On the biaxial strain in the (11-20) plane at which HgCdSe2 (P3m1) attains a set maximum zone-centre phonon frequency without LO shift

At which biaxial strain in the (11-20) plane does the maximum zone-centre phonon frequency without LO shift of HgCdSe2 (P3m1) come to 251.3 cm⁻¹, within 0.9 cm⁻¹? Calculations with Stillinger-Weber, run in LAMMPS, are used to answer this. Only the settings -4.5, -3, -1.5 and 0 % can be used for runs.

The search begins at -4.5 %, which gives 261.0 cm⁻¹. The result from the first run, made at one end of the settings, is too high. The search is thus confined to one side, and -3 % follows. The value obtained is 257.7 cm⁻¹. The last two runs, joined by a straight line, point to about -0.1 %. At 0 %, the nearest available, 249.0 cm⁻¹ is obtained. The results at -3 % and 0 % bracket the target. At -1.5 %, in between, 253.5 cm⁻¹ is obtained. No setting meets the target. The results for the neighbouring settings -1.5 % and 0 % bracket 251.3 cm⁻¹, yet both fall outside the tolerance. -1.5 % comes closest, at 253.5 cm⁻¹. A straight line between the two results reaches the target near -0.8 %.